**Tuning the volume per atom of CuAsF4 (Cmmm) by varying the pressure**

Using VASP 6.6.1 with PBEsol, we search for the pressure at which the volume per atom of CuAsF4 (Cmmm) equals 12.4 Å³ within 0.1 Å³. Calculations are possible at 0, 3, 6 and 9 GPa, but not at any setting in between.

The first run, at 0 GPa, gives 13.3 Å³. The value so far is too high. Since pressure lowers the volume per atom, the next setting should be 6 GPa, which gives 12.4 Å³. That is within the tolerance, so the search finishes after two runs.